My aim is a crystal among 9 crystals of space group R-3m with a maximum zone-centre phonon frequency without LO shift of 725.14 cm⁻¹, give or take 20.00 cm⁻¹. I run PBEsol calculations in VASP 6.6.1 for one candidate after another.

Here are the known values of the volume per atom for the candidates, taken from earlier calculations.

```
candidate   volume per atom (Å³)
NaTiS2                    17.480
VMoC2                      9.468
BaPbBr6                   34.222
BiOF                      15.264
TiNiSi4                   14.449
Sc2Al2InN5                10.315
LiCoTe2                   20.590
K2CdSe2O6                 16.143
K3Cu3Sb2                  27.150
```

I used a trend from earlier results for crystals of space group R-3m. Those with a larger volume per atom mostly have a lower maximum zone-centre phonon frequency without LO shift.

First I calculated NaTiS2, and the maximum zone-centre phonon frequency without LO shift is 396.84 cm⁻¹. The value is below the target. I therefore chose VMoC2, with its smaller volume per atom of 9.468 Å³, and got 712.54 cm⁻¹. This crystal meets the target of 725.14 cm⁻¹, and I stopped the search here.